### Adjustment of strain along [100] under uniaxial stress to reach a chosen volume per atom for Sc3InN4 (P2_1/m)

At which strain along [100] under uniaxial stress the volume per atom of Sc3InN4 (P2_1/m) reaches 11.876 Å³, within 0.010 Å³, is determined below by a series of r2SCAN calculations in VASP 6.6.1. The available runs are restricted to the settings -1.5, -0.75, 0, +0.75 and +1.5 %.

Starting at 0 %, the calculation returns 11.773 Å³. As the current value is too low and stretching a crystal usually gives it more volume, the search moves to +1.5 %. The result there is 11.876 Å³. The value is within the tolerance of the target, so the search stops here, after two runs in total.